I used r2SCAN in GPAW to find which of 11 crystals that contain tungsten reaches a formation energy of -2.6126 eV/atom. The tolerance was 0.0900 eV/atom, and each run covered one candidate.

Each candidate's mean atomic mass is already available. I list them below.

| candidate | structure | mean atomic mass (u) |
|---|---|---|
| K2WBr6 | Fm-3m | 82.38 |
| HfTiW2O8 | Pmmm | 60.17 |
| ZrW2C3 | Immm | 82.49 |
| ZrWSiC | R3m | 78.79 |
| TaW5N6 | Pm | 98.68 |
| CsSrNbWO6 | F-43m | 59.33 |
| Au3W | Fm-3m | 193.69 |
| Ru2W3Si10 | C2/m | 68.97 |
| TaW2MoP4 | Amm2 | 96.06 |
| NbWCN | Pmma | 75.69 |
| Ta3WC4 | C2/m | 96.84 |

Earlier results tell us something about crystals that contain tungsten. When the mean atomic mass is higher, the formation energy is mostly higher too. I relied on that. NbWCN came first. Its formation energy is -0.5250 eV/atom. Too high, so I picked HfTiW2O8, whose mean atomic mass is lower at 60.17 u. Its result is -2.6231 eV/atom. That matches the target of -2.6126 eV/atom. The search ends with this crystal, after two runs.